Screening films with (100) faces that contain arsenic for a target electron affinity

Among 9 films with (100) faces that contain arsenic, the search looks for an electron affinity of 3.74 eV, within 0.05 eV. Each candidate is calculated in turn with PBE0@PBE in GPAW 26.7.0. The structures used here were relaxed with PBE in advance.

Earlier calculations give the following band gap for the candidates.

```
candidate         crystal structure    film  band gap (eV)
In5AsP4(100)                   Imm2   8.5 Å           2.29
AlGa2As3(100)                  Imm2  10.2 Å           2.21
Al3Ga2As5(100)                 Imm2   6.1 Å           1.54
Ga3As2P(100)                   Imm2   8.0 Å           2.51
Al3Ga2As2P3(100)               Imm2   7.9 Å           2.63
GaAlAs2(100)                     C2  14.2 Å           2.14
BAsO4(100)                      I-4   6.9 Å           6.27
Al4GaAs2P3(100)                Imm2   5.9 Å           1.69
AlGa4As5(100)                   I-4  18.2 Å           1.95
```

The choice is guided by earlier results for films with (100) faces that contain arsenic: where the band gap is larger, the electron affinity is mostly smaller. The search starts with BAsO4(100), which gives 2.48 eV. That is too low, so a crystal with a smaller band gap is next: Al3Ga2As2P3(100), at 2.63 eV. It gives 3.60 eV. On a straight line through the last two points, the target lies near a band gap of 2.17 eV. GaAlAs2(100) (2.14 eV) is nearest and yields 3.73 eV. This crystal is the one looked for, found after three runs.